At which biaxial strain in the (100) plane does the minimum direct gap of NbAlO4 (C2/m) come to 3.617 eV, within 0.010 eV? Calculations with PBE in CP2K 2026.2 answer this. The accessible settings are limited to 0, +1.5, +3 and +4.5 %.

The search starts at +4.5 %, which gives 3.484 eV. First run at an extreme setting: value too low. Remaining settings are all on one side. Next run: +3 %, result 3.537 eV. Continuing in the same direction, the run at 0 % gives 3.695 eV. From a straight line through the two latest results, the target falls at roughly +1.5 %. The closest available setting is +1.5 %. It yields 3.621 eV. This satisfies the tolerance, so no further runs are needed. Total: four runs.